This memo describes a search among 14 films that contain vanadium for one with a density of states near the Fermi level of 0.42 states/eV per atom, within 0.03 states/eV per atom. Candidates are calculated one by one with PBEsol in the unnamed code. For each candidate, the mean nearest-neighbour distance is already known from previous calculations and is listed below.

| candidate | crystal structure | film | mean nearest-neighbour distance (Å) |
|---|---|---|---|
| VMoC(100) | I-4m2 | 4.2 Å | 2.068 |
| TiVO4(010) | Pc | 4.6 Å | 1.791 |
| VReSi4(100) | – | 8 Å, Si at the surface | 2.503 |
| VNi3Rh5(100) | – | 8 Å, Ni at the surface | 2.459 |
| TiVC2(110) | P4/mmm | 16.8 Å | 2.060 |
| VIr3(100) | I4/mmm | 7.6 Å | 2.531 |
| Ta2VC3(010) | Immm | 10.9 Å | 2.110 |
| V8Pt(101) | I4/mmm | 11.4 Å | 2.460 |
| VWN2(100) | Imm2 | 8.4 Å | 2.042 |
| Zr2Ti2VN5(010) | Imm2 | 4.4 Å | 2.090 |
| ScVSi4(110) | – | 8 Å, Sc at the surface | 2.471 |
| VWMo3C5(010) | – | 14 Å, V at the surface | 2.117 |
| Nb2VWO8(010) | Cmm2 | 3.4 Å | 1.936 |
| TiV3Al2C2(11-20) | P3m1 | 5.8 Å | 2.123 |

Earlier results for films that contain vanadium show that those with a larger mean nearest-neighbour distance mostly have a higher density of states near the Fermi level. This guides the choice of the next candidate. A first calculation, for VMoC(100), gives 0.99 states/eV per atom. Since the result exceeds the target, the next candidate should have a smaller mean nearest-neighbour distance. This is TiVO4(010) (1.791 Å), which gives 0.34 states/eV per atom. The result lies below the target, so Nb2VWO8(010) is taken next because of its larger mean nearest-neighbour distance of 1.936 Å. It gives 0.36 states/eV per atom. To raise the result, the next crystal has a larger mean nearest-neighbour distance: VWN2(100), at 2.042 Å. Its calculation gives 0.43 states/eV per atom. This is the crystal that was sought, and the search ends.